# A target volume per atom among crystals that contain indium

The aim is to find which of 9 crystals that contain indium has a volume per atom of 12.4 Å³, within 0.6 Å³. The volume per atom is calculated for one candidate at a time with PBE in the unnamed plane-wave code. The mean atomic mass is already known for each candidate and is listed in the table below.

```
candidate     structure  mean atomic mass (u)
In2Sb3            Pm-3m                 119.0
ZrIn2Te2          P-3m1                 115.2
In2SbAs            Pmm2                 106.6
InBiSe2          P4/mmm                 120.4
InO2              F-43m                  48.9
InB2As3          P6/mmm                  60.2
In3H2             P-3m1                  69.3
InP           CsCl type                  72.9
In5Bi7Te5Se7         Cm                 134.5
```

The next candidate was chosen using a trend from earlier results for crystals that contain indium: a higher mean atomic mass mostly goes with a larger volume per atom. The first candidate is InB2As3, and its volume per atom comes out as 16.6 Å³. Too high, so a crystal with a lower mean atomic mass is tried: InO2, at 48.9 u, which gives 12.4 Å³. This crystal is therefore the one the search was looking for.